This search goes through 13 crystals of space group Pmm2 that contain sulfur to find one whose band gap is 2.99 eV, within 0.09 eV. Candidates are run one at a time with r2SCAN in the unnamed plane-wave code.

To guide the choice, here is the mean atomic mass of every candidate, known before the search.

```
candidate,mean atomic mass (u)
Sr2VInS6,53.34
Nb2SeS,74.21
MnCd3S4,65.05
MgZr2PbS6,60.63
SrZr2PbS6,66.96
MgZn2S3,41.87
ZrHfTi2S8,51.83
Cd4SeS3,78.10
Hg4SeS3,122.19
HgPbSeS,129.71
Zn4SeS3,54.58
CdHgSeS,106.01
Zn3CdS4,54.60
```

To choose the next candidate, the workflow relies on earlier results for crystals of space group Pmm2 that contain sulfur: in these, a higher mean atomic mass mostly comes with a smaller band gap.

The first candidate is HgPbSeS, and its band gap comes out as 0.55 eV.

Too low, so we choose a lower mean atomic mass. The next candidate is MgZr2PbS6 (60.63 u), which gives 1.83 eV.

Since the value is too low, we pick MgZn2S3, whose mean atomic mass is lower at 41.87 u. The calculation gives 3.00 eV.

That settles it after three runs: this crystal is the one we were looking for.